### Finding a crystal with a set longitudinal speed of sound among crystals that contain scandium

The task is to find which of 10 crystals that contain scandium has a longitudinal speed of sound of 6.9 km/s, within 0.1 km/s. The longitudinal speed of sound is calculated one candidate at a time with MACE-MPA-0 in MACE 0.3.16. We already have the mean nearest-neighbour distance of each candidate from previous calculations. They are:

| candidate | structure | mean nearest-neighbour distance (Å) |
|---|---|---|
| LaSc2GaO6 | R3 | 2.07 |
| ScInO3 | Cm | 2.08 |
| ScAlGa2N4 | P2/m | 2.11 |
| Sc2ZnO4 | spinel | 2.07 |
| Sc2GaInO6 | R-3 | 2.04 |
| ScZnTl | P6_3/mmc | 2.83 |
| ScTaAlGa | Pmm2 | 2.82 |
| ScNi2Pt3 | Cmmm | 2.59 |
| ScFePd | Imma | 2.66 |
| ScInSiGeO7 | P1 | 1.77 |

Among crystals that contain scandium, a larger mean nearest-neighbour distance has mostly gone with a lower longitudinal speed of sound in earlier results. I used that to guide the choice.

1. Starting with ScInO3, the calculated longitudinal speed of sound is 6.0 km/s.
2. This is less than the target, which points toward a smaller mean nearest-neighbour distance. ScInSiGeO7, with 1.77 Å, gives 6.9 km/s.

This crystal is the answer, since its result is within the tolerance of the target.